The band gap of crystals of four elements and a search for a set value

Among 12 crystals of four elements, we search for a band gap of 2.303 eV, with a tolerance of 0.100 eV. The band gap is calculated for one candidate after another, with LDA in SIESTA. The structures used here come from an earlier relaxation with PBE. Below is the known mean atomic mass for each candidate.

| candidate | structure | mean atomic mass (u) |
|---|---|---|
| ZrHf2Nb2N5 | Imm2 | 70.4 |
| YMgScO4 | Aem2 | 31.7 |
| Al6SbAs4P | Cm | 51.2 |
| HfSi2GeO8 | C2 | 36.3 |
| MgCd2SnO4 | Amm2 | 54.0 |
| ZnCdSn2Sb4 | I-4 | 112.8 |
| HfSnPb2O6 | P4/mmm | 80.8 |
| Li3PSeS3 | Cm | 28.4 |
| Sc2AlInN4 | C2/m | 36.0 |
| ZnIn6GeN8 | P3m1 | 58.7 |
| Sr2HfSnO6 | Fm-3m | 56.8 |
| ZrHf4CN4 | R3m | 87.3 |

I used a trend from earlier results for crystals of four elements. In these, a higher mean atomic mass mostly comes with a smaller band gap.

The first candidate is ZnIn6GeN8. Its band gap comes out as 0.000 eV.

That value is too low. We move to a lower mean atomic mass and take Li3PSeS3, whose mean atomic mass is 28.4 u. The result is 2.397 eV.

This is within the tolerance. So this crystal is the one, found after two runs.